Searching among crystals of space group I4mm that contain selenium for a crystal with a chosen formation energy

Calculations at the PET-OMat-S level in UPET are used here to find, one by one, which of 13 crystals of space group I4mm that contain selenium has a formation energy of −0.260 eV/atom, within 0.010 eV/atom. From earlier calculations, volume per atom is already known for each candidate:

\begin{tabular}{lr}
\hline
candidate & volume per atom (Å³) \\
\hline
TaVSe5 & 38.021 \\
Ni6SiSe2 & 13.049 \\
HgPb2Te2Se & 32.415 \\
TiWSe5 & 38.114 \\
Ni6SbSe2 & 14.173 \\
SnPb4Se2S3 & 27.925 \\
TaNbSe5 & 40.574 \\
HfWSe5 & 40.791 \\
ZnPb2Te2Se & 30.072 \\
Cd2SnSe2S & 24.246 \\
FeCo8Se3S5 & 14.876 \\
TaSbSe5 & 46.984 \\
CdPb2Te2Se & 31.439 \\
\hline
\end{tabular}

In earlier results for crystals of space group I4mm that contain selenium, volume per atom and formation energy mostly rise together: a larger volume per atom goes with a higher formation energy. This guides the choice.

1. A first calculation on Ni6SiSe2 yields −0.319 eV/atom.
2. The value lies below the target. A candidate with a larger volume per atom is needed. FeCo8Se3S5, at 14.876 Å³, gives −0.334 eV/atom.
3. Against the rule of thumb, FeCo8Se3S5 lands further from the target, which shows that volume per atom alone does not decide. The search continues. Since the result is too low, Cd2SnSe2S is chosen next for its larger volume per atom of 24.246 Å³, and it gives −0.453 eV/atom.
4. Contrary to the rule of thumb, the value for Cd2SnSe2S lies further off, so volume per atom does not settle everything. The search goes on from here. Since the result is too low, TaNbSe5 is chosen next for its larger volume per atom of 40.574 Å³, and it gives −0.255 eV/atom.

Here the result is within the tolerance around the target −0.260 eV/atom, so this is the crystal sought.